The aim of this part of the work was to locate the biaxial strain in the (001) plane for which the mean nearest-neighbour distance of CsF (rock salt) equals 2.990 Å within a tolerance of 0.001 Å. The calculations were carried out with PET-MAD-S 1.6 in UPET 0.3.1. Since runs are possible only at 0, +0.75, +1.5 and +2.25 %, the answer is restricted to these values.

An initial calculation at 0 % yields 3.009 Å. With the first run at the edge of the range giving too high a value, the search could continue in one direction only, and the run at +0.75 % then gave 3.000 Å. From a linear estimate through the previous two runs, the target should lie at about +1.58 %. The closest setting that can be used is +1.5 %, and it gives 2.990 Å. This is close enough to the target of 2.990 Å to fall within the tolerance, which ended the search.